The question is at which pressure the change in volume per atom of Ti3Cu5IrW (Amm2) reaches -3.0 %, within 0.1 %. I answered it with r2SCAN calculations in VASP 6.6.1. I can only run it at 2, 4, 6 and 8 GPa.

I started at 2 GPa. That gives -1.1 %. My first run sat at the very end of the available settings. Its value came out too high. So the search can only move in one direction. I ran 6 GPa next. The result is -3.0 %. This one is within the tolerance. The search is finished.